The aim is to find, among 11 gold-doped crystals, one with a change in volume per atom of 1.4 %, within 0.1 %. Candidates are calculated one by one with r2SCAN+D3(BJ) in the unnamed code. Below is the distance to the site's neighbours for each candidate, as found in earlier calculations.

| candidate | crystal structure | defect | mean distance to neighbours (Å) |
|---|---|---|---|
| TiSe2 | CdI2 type | Au-doped, cell of 27 atoms | 2.619 |
| ZnHgS2 | P6_3mc | Au-doped, cell of 32 atoms | 2.449 |
| ZrO2 | P2_1/c | Au-doped, cell of 24 atoms | 2.218 |
| HgS | zinc blende | Au-doped, cell of 54 atoms | 2.460 |
| Cd3Hg3Te4Se2 | Cm | Au-doped, cell of 24 atoms | 2.695 |
| ZnCdSi2As4 | I-4 | Au-doped, cell of 64 atoms | 2.524 |
| SiC | zinc blende | Au-doped, cell of 54 atoms | 2.114 |
| ZnS | P6_3mc | Au-doped, cell of 48 atoms | 2.441 |
| MgGeO3 | R-3 | Au-doped, cell of 40 atoms | 2.268 |
| BeCdHgSe3 | P3m1 | Au-doped, cell of 24 atoms | 2.562 |
| CuSbS2 | Pnma | Au-doped, cell of 32 atoms | 2.477 |

The choice is guided by earlier results for gold-doped crystals: where the distance to the site's neighbours is larger, the change in volume per atom is mostly smaller. The search starts with Au-doped ZnCdSi2As4, which gives 0.3 %. That is too low, so the next candidate has a smaller distance to the site's neighbours: Au-doped ZnHgS2, at 2.449 Å. It gives -1.1 %. The result for Au-doped ZnHgS2 moved away from the target, against the rule of thumb. So the distance to the site's neighbours is not all that counts. The search continues. Since the value is too low, Au-doped ZrO2 is tried next for its smaller distance to the site's neighbours of 2.218 Å. It gives 0.3 %. Below the target. Au-doped SiC has a smaller distance to the site's neighbours, 2.114 Å, and gives 1.5 %. This crystal meets the target of 1.4 %, and the search ends after four runs.